**Search over biaxial strain in the (0001) plane for a target in-plane stress in AlIn6Sb3As4 (R3m)**

The following runs, performed with PET-OMat-S in UPET, seek the biaxial strain in the (0001) plane that brings the in-plane stress of AlIn6Sb3As4 (R3m) to -1.014 GPa, with a tolerance of 0.200 GPa. Calculations are available only at the following settings: -2, -1, +1 and +2 %.

The first run, at +2 %, gives 1.730 GPa. So far the result is too high. It is known that more stretching needs more tensile stress. The search therefore moves to +1 %, which yields 0.873 GPa. The straight line defined by the last two runs meets the target at approximately -1.2 %. The next run is therefore made at -1 %, the nearest available setting, giving -0.962 GPa. The deviation from the target is within the tolerance, and the search stops here.